Among 8 films that contain antimony, one with an ionisation energy of 4.69 eV within 0.02 eV is searched for. Each candidate is calculated in turn with PBE using GPAW with local orbitals.

For each candidate, the band gap from previous calculations is shown in the table below.

```
candidate           crystal structure                     film  band gap (eV)
AgSbTeSe(11-20)                  P3m1                    8.5 Å            0.9
GaAlSb2(11-20)                    R3m                    8.8 Å            0.8
BiSb3Te5Se(010)                    Cm                    8.5 Å            0.8
PbSbAsO6(11-20)                  P312                   10.4 Å            2.4
AlInSbN(11-20)                    R3m                    3.9 Å            1.6
Al10Ga5Sb6As9(100)                  –  10 Å, Sb at the surface            0.4
CaZn2Sb2(10-11)                 P-3m1                    3.5 Å            0.8
ZnSnSb2(110)                    I-42d                    4.5 Å            0.6
```

For films that contain antimony, earlier calculations indicate that the ionisation energy is mostly higher where the band gap is larger. Candidates are selected with this in mind. The first candidate is Al10Ga5Sb6As9(100), with an ionisation energy of 4.49 eV. Too low. A larger band gap is chosen next, that of ZnSnSb2(110) (0.6 eV), which yields 4.67 eV. With two runs made in total, this crystal is identified as the one sought.